# Searching among crystals that contain oxygen for a target density

Using PBEsol in VASP 6.6.1, we calculate the density of 15 crystals that contain oxygen one at a time until one comes to 1.7 g/cm³, within 0.2 g/cm³.

The candidates and their known mean atomic masses are as follows.

| candidate | mean atomic mass (u) |
|---|---|
| SrCaW2O8 (I-4) | 52 |
| TiRuPb2O6 (P4/mmm) | 66 |
| Zr2HfSi2PbO12 (C2) | 45 |
| InCd2PO2 (I4/mmm) | 67 |
| Li2O (rutile) | 10 |
| Zn2Al3InO8 (R-3m) | 32 |
| YScP2O8 (I-4m2) | 27 |
| LaVSO2 (P4/mmm) | 51 |
| Mg2CdO3 (Immm) | 35 |
| Lu2GaInO6 (P-6m2) | 63 |
| HfAg2PbO4 (P-3m1) | 83 |
| Mg3NiO4 (Pm-3m) | 24 |
| LaY3O6 (Cm) | 50 |
| Sr2MoO4 (I4/mmm) | 48 |
| TaAsO (P2_1/c) | 91 |

For crystals that contain oxygen, previous results suggest that the density is mostly higher where the mean atomic mass is higher. The choice is guided by this.

The search begins with TaAsO, which gives 9.9 g/cm³. The value exceeds the target, so we turn to a crystal with a lower mean atomic mass. For Li2O, at 10 u, the result is 1.8 g/cm³. Since the result lies within the tolerance, this is the crystal sought and no further candidates need checking.